Finding the share of As replaced by Sb at which Ga2AsP (Pm) reaches a target mean nearest-neighbour distance

To locate the share of As replaced by Sb at which Ga2AsP (Pm) attains a mean nearest-neighbour distance of 2.41 Å within 0.01 Å, we performed PBEsol calculations in the unnamed plane-wave code at several settings. Runs are available at 0, 33.3, 66.7 and 100 % and at no other setting.

We begin at 33.3 %, where the calculation yields 2.39 Å. The first value is below the target, and to learn which direction to take, we perform a second run at 0 %, where the result is 2.38 Å. The linear estimate from the last two runs places the target at roughly 100 %, so the next run is made at 100 %, the nearest setting available. It gives 2.43 Å. Fitting a straight line to the last two results suggests a setting of about 60 %. The run at 66.7 %, which is closest to this estimate, gives 2.41 Å. That is close enough to the target, so the search stops at this point, having taken four runs.